Lattice parameter c of AsF5 (I4/m) as a function of pressure

The runs below seek the pressure at which AsF5 (I4/m) has a lattice parameter c of 3.8442 Å, within 0.0008 Å. All of them were carried out with PBE+D3(BJ) in VASP. The settings available for runs are 0, 0.5, 1, 1.5 and 2 GPa, and each run uses exactly one of them.

The search begins at 0.5 GPa, where the result is 3.8517 Å. The result up to here was too high. Given that pressure usually shortens the lattice parameters, the appropriate next setting was 1 GPa, and it gave 3.8479 Å. From a straight line through the previous two points, the target should lie at about 1.49 GPa. The run at 1.5 GPa, the closest setting available, returns 3.8441 Å. As this lies within the tolerance of the target, the search ended at this point.

For reference, the following table gives each of these runs in the sequence in which they were performed.

| pressure (GPa) | c (Å) |
|---|---|
| 0.5 | 3.8517 |
| 1 | 3.8479 |
| 1.5 | 3.8441 |